Which of 14 films that contain gallium has an ionisation energy of 5.164 eV, within 0.050 eV? We calculate the ionisation energy with LDA in GPAW, one candidate at a time. For the geometry, we used structures that had already been relaxed with r2SCAN. For each candidate, the band gap is known from earlier calculations, as shown in the table.

```
candidate          crystal structure    film  band gap (eV)
GaAlP2(11-20)                   P3m1   9.6 Å          1.636
GaBP2(11-20)                     R3m   3.5 Å          1.476
Ga2AsN(11-20)                    R3m   5.4 Å          0.308
AlGa2Sb2As(11-20)               P3m1   6.4 Å          0.183
Ga3AlN4(010)                      Cm   7.9 Å          1.949
AlGa2Sb3(11-20)                 P3m1   4.4 Å          1.137
AlGa2N3(100)                  Cmc2_1  14.2 Å          2.381
AlGa2AsP2(11-20)                P3m1   7.9 Å          1.150
Ga3Sb2As(100)                  I-4m2   4.2 Å          0.717
Al2GaAs2P(010)                  Imm2  17.8 Å          0.958
AlGa2B3N6(010)                    Cm   4.3 Å          0.577
Al5GaN6(10-10)                  P31m  14.1 Å          3.007
GaAlAs2(100)                  Pmn2_1   8.1 Å          1.060
AgGaS2(110)                    I-42d   4.1 Å          2.404
```

We pick candidates with one trend in mind. In earlier results for films that contain gallium, a larger band gap mostly came with a higher ionisation energy.

First we calculate AgGaS2(110) and obtain 6.521 eV. Since we are above the target, we move to a smaller band gap and try Ga2AsN(11-20), with a band gap of 0.308 eV. This gives 5.162 eV. That meets the target of 5.164 eV within the tolerance, so this is the crystal we wanted.